For CsF (rock salt), the pressure is sought at which its mean nearest-neighbour distance comes to 2.9515 Å, within 0.0070 Å, by means of PET-OMAD-S calculations performed with UPET. Calculations are available only at 0, 1, 2 and 3 GPa, so the answer can be given only in terms of these settings.

A first calculation at 0 GPa gives a value of 2.9729 Å. The value obtained so far is too high, and since pressure usually brings the atoms closer together, the next run was placed at 1 GPa, which gave 2.9369 Å. The search ends without a setting that meets the tolerance. The target of 2.9515 Å lies between the results at the neighbouring settings 0 GPa and 1 GPa, yet neither comes close enough, the nearer being 1 GPa with 2.9369 Å. A straight line between the two results would reach the target at about 0.6 GPa.